Among 11 crystals that contain aluminium, a crystal is sought whose longitudinal speed of sound is 8.3 km/s, within 0.1 km/s. Each candidate is calculated in turn with PET-MAD-S 1.6, using UPET.

The following table lists the mean atomic mass of each candidate, which is already known.

| candidate | mean atomic mass (u) |
|---|---|
| HgAl2Se4 (I-4) | 81 |
| Y3AlCdS7 (P6_3) | 53 |
| Al2GaInSb4 (Amm2) | 91 |
| Al4In2As5P (Pm) | 62 |
| Al3GaBiSb3 (Pmm2) | 91 |
| Al5Ga3Sb4As4 (Pm) | 71 |
| AlGaAg2Se4 (I-4) | 79 |
| Nb3Al3C5 (P6_3/mmc) | 38 |
| La3AlN (Pm-3m) | 92 |
| YAlN2 (C2/m) | 36 |
| Al3In3Sb5As (P3m1) | 92 |

For crystals that contain aluminium, previous results indicate that the longitudinal speed of sound is mostly lower where the mean atomic mass is higher. Candidates are chosen accordingly. The search begins with La3AlN. Its longitudinal speed of sound is calculated as 4.6 km/s. Since the result is too low, Nb3Al3C5 is chosen next for its lower mean atomic mass of 38 u. The result is 8.3 km/s. The crystal therefore meets the requirement, and the search stops after two runs.